## Setting the band gap of ZrHf3O8 (Amm2) by biaxial strain in the (001) plane

At which biaxial strain in the (001) plane does the band gap of ZrHf3O8 (Amm2) reach 4.389 eV, within 0.020 eV? Calculations with PBE in VASP are used to find out. For this, the options are -0.75, 0, +0.75 and +1.5 %, with nothing outside that list.

The first run, at +1.5 %, gives 4.109 eV. Run one used an extreme setting, and its value was too low. That leaves settings on one side only, and +0.75 % comes next, giving 4.256 eV.

A linear estimate from the last two runs points to about +0.07 %. The closest setting we can use is 0 %, and it gives 4.397 eV. This result is within tolerance, and the search is done.